### Finding the biaxial strain in the (001) plane that gives HfTa3NbC5 (Imm2) a target density

To find the biaxial strain in the (001) plane that brings the density of HfTa3NbC5 (Imm2) to 12.88 g/cm³ (within 0.03 g/cm³), I ran a series of PET-OMat-S calculations in UPET. My runs are limited to -1.5, -0.75, 0, +0.75 and +1.5 %, with nothing in between.

My first run was at 0 %, which gives 12.63 g/cm³. The result so far is too low, and stretching a crystal usually lowers its density. That points to -0.75 %, and the run there gave 12.75 g/cm³. A straight line through the last two runs reaches the target at about -1.56 %. The nearest setting I can use is -1.5 %, which gives 12.88 g/cm³. That is within the tolerance, so I stopped there.